Which of 10 crystals of space group P4mm that contain carbon has a formation energy of 0.449 eV/atom, within 0.030 eV/atom? The formation energy is calculated with PBE in VASP, one candidate at a time.

The table below gives the mean nearest-neighbour distance of every candidate, taken from earlier calculations.

```
candidate	mean nearest-neighbour distance (Å)
YB5C	1.77
CeB5C	1.78
MgTiOs2C4	1.75
ZrNbCN	2.25
MgZrOs2C4	1.78
La3Ti3Al2C2	2.36
SrV2C2	2.12
CsY2AsC	2.75
Li2Be2CS	2.08
MgHfOs2C4	1.77
```

For crystals of space group P4mm that contain carbon, earlier results suggest that a larger mean nearest-neighbour distance usually comes with a lower formation energy, so the choice follows that trend. The search begins with SrV2C2, and the result is −0.146 eV/atom. The last value is too low. Choosing a smaller mean nearest-neighbour distance leads to MgTiOs2C4, with a mean nearest-neighbour distance of 1.75 Å, which gives 0.448 eV/atom. The search ends here after two runs: this crystal meets the target.